### Locating the pressure at which Li2Te (antifluorite) attains a prescribed minimum direct gap

The question here is at which pressure the minimum direct gap of Li2Te (antifluorite) reaches 3.815 eV, within 0.030 eV, and calculations with PBEsol in VASP are used to answer it. It should be kept in mind that the available settings are restricted to 0, 2, 4 and 6 GPa, and no calculation can be performed between or beyond them.

A first calculation at 0 GPa yields 3.143 eV. The search began at an end of the available settings, where the result proved too low. With every remaining option on the opposite side, the natural next step was 4 GPa, and it produced 3.620 eV.

On a linear estimate based on the last two runs the target lies at roughly 5.6 GPa. Of the settings available, 6 GPa comes closest, and there the result is 3.814 eV. The value is within the tolerance, so the search stops at this point.